Using LDA in FLEUR, we look for the biaxial strain in its plane at which the band gap of Ge2SeS (single layer) equals 1.123 eV to within 0.009 eV. Each crystal structure was first relaxed with PBEsol, and the calculations started from these geometries. Keep in mind that calculations are available only at 0, +0.5, +1 and +2 %, so the answer has to be one of these settings.

Starting at 0 %, we find 1.001 eV. A value that is too low at an extreme setting leaves only one direction open. Accordingly, +0.5 % was examined next, and it gave 1.083 eV.

We moved in the right direction but fell short, so the next run is at +1 %, further on. It gives 1.118 eV. This is within the tolerance, so the search stops here.